## Target volume per atom for W2MoO9 (P-3m1): a search over biaxial strain in the (0001) plane

I search for the biaxial strain in the (0001) plane that brings the volume per atom of W2MoO9 (P-3m1) to 13.83 Å³ ± 0.01 Å³, calculating with PBEsol in VASP. I can run calculations only at the following settings: -0.75, 0, +0.75 and +1.5 %.

The first run, at 0 %, gives 13.74 Å³.

My current result is too low, and stretching a crystal usually gives it more volume. I therefore chose +0.75 % and obtained 13.83 Å³. The value is close enough to 13.83 Å³, so I end the search after two runs.